A search is made among 11 crystals of two elements for a maximum zone-centre phonon frequency without LO shift of 237.7 cm⁻¹, within 20.0 cm⁻¹. One candidate at a time is calculated, with TPSS in VASP 6.6.1.

Earlier calculations give the following values of mean nearest-neighbour distance for the candidates.

```
candidate     structure  mean nearest-neighbour distance (Å)
LaBi          rock salt                                 3.32
Al2Ru            I4/mmm                                 2.59
AlSb           wurtzite                                 2.69
GaN            wurtzite                                 1.96
SiSn           wurtzite                                 2.62
BAs         zinc blende                                 2.08
CaO           rock salt                                 2.41
VN            rock salt                                 2.06
Mg2Si      antifluorite                                 2.75
CrSi2            P6_422                                 2.45
ScRu          CsCl type                                 2.76
```

Previous results for crystals of two elements indicate that a larger mean nearest-neighbour distance mostly comes with a lower maximum zone-centre phonon frequency without LO shift. Candidates were chosen with this in mind.

1. Al2Ru is calculated first. Its maximum zone-centre phonon frequency without LO shift comes out as 445.4 cm⁻¹.
2. Too high. Next comes LaBi, whose mean nearest-neighbour distance is larger (3.32 Å). Result: 107.0 cm⁻¹.
3. The value lies below the target. A smaller mean nearest-neighbour distance is therefore sought, and ScRu, at 2.76 Å, gives 223.9 cm⁻¹.

The target of 237.7 cm⁻¹ is met by this crystal. The search is complete after three runs.